We seek the share of N replaced by C for which the volume per atom of TaNbN (P31m) equals 13.93 Å³ within 0.03 Å³. The calculations are done with r2SCAN using VASP. Runs were possible only at the settings 0, 33.3, 66.7 and 100 %.

The starting point is 66.7 %. It gives 13.74 Å³.

The target is higher than this. A second point at 100 % is taken to find the direction. It returns 13.93 Å³.

The result is within the tolerance. No further runs are needed.